## Searching crystals of space group P3m1 for a target mean nearest-neighbour distance

Among 12 crystals of space group P3m1, the question is which has a mean nearest-neighbour distance of 2.362 Å, within 0.020 Å. To answer it, candidates are calculated in turn with PBEsol in VASP 6.6.1. The mean atomic mass of each candidate is already known and is listed in the table below.

\begin{tabular}{lr}
\hline
candidate & mean atomic mass (u) \\
\hline
Al2In4Sb5P & 96.1 \\
Mg4GeSnO8 & 29.8 \\
Al5InAs3N3 & 43.0 \\
EuZn2AsP & 77.7 \\
Si4Sn5Pb7 & 134.8 \\
Ni3PtSiPb & 101.1 \\
AlIn5Pt3 & 131.8 \\
Co6Ag5Ru3 & 85.4 \\
Mg2Zn3CdS6 & 45.8 \\
Zn2HgSeS2 & 79.1 \\
Si2Sn5C & 82.7 \\
In2Cu2Au & 110.7 \\
\hline
\end{tabular}

Earlier data on crystals of space group P3m1 show a tendency that helps here. Those with a higher mean atomic mass mostly also have a larger mean nearest-neighbour distance, and the next candidate is chosen accordingly. The first candidate is Co6Ag5Ru3, with a mean nearest-neighbour distance of 2.523 Å. The value is too high. A lower mean atomic mass should help, so EuZn2AsP (77.7 u) is next. Its result is 2.558 Å. The result for EuZn2AsP moved away from the target, against the rule of thumb, so the mean atomic mass is not all that counts. The search continues. Since the result lies above the target, we turn to a crystal with a lower mean atomic mass. This is Mg2Zn3CdS6, at 45.8 u, and it gives 2.366 Å. This is close enough to 2.362 Å, so this crystal is the answer to the search.